A target ionisation energy among films that contain hafnium

The target is an ionisation energy of 7.1 eV, with a tolerance of 0.1 eV, and the candidates are 11 films that contain hafnium. Their ionisation energy is calculated one by one with PBEsol in Quantum ESPRESSO.

The mean nearest-neighbour distance of each candidate, known from earlier calculations, is listed in the table below.

| candidate | crystal structure | film | mean nearest-neighbour distance (Å) |
|---|---|---|---|
| Zr4HfO10(101) | I4/m | 8.5 Å | 2.0275 |
| Hf3Ge2O10(001) | – | 8 Å, Ge at the surface | 1.8886 |
| Hf2N2O(101) | I4/mmm | 3.7 Å | 1.9829 |
| BaLa2HfO6(001) | P2_1/c | 13.1 Å | 2.1786 |
| HfMoO5(010) | Cm | 7.7 Å | 1.8516 |
| Hf2Ti2SO7(100) | – | 8 Å, S at the surface | 1.9353 |
| SrHfO3(001) | Pnma | 5.7 Å | 2.0612 |
| HfSiO4(010) | Cmmm | 6.5 Å | 1.8268 |
| Ba2HfO4(001) | I4/mmm | 20.0 Å | 2.2556 |
| BaSrHf2O6(100) | I-42m | 11.6 Å | 2.1313 |
| Y2HfSiO7(010) | Cm | 9.2 Å | 1.8494 |

The choice was guided by a trend seen in earlier results for films that contain hafnium, namely that a larger mean nearest-neighbour distance mostly comes with a lower ionisation energy.

1. The first calculation is made for SrHfO3(001) and gives 5.3 eV.
2. This is too low, so a crystal with a smaller mean nearest-neighbour distance is tried next: HfMoO5(010), whose mean nearest-neighbour distance is 1.8516 Å. It gives 7.1 eV.

This value meets the target within the tolerance, so this crystal is the one being looked for.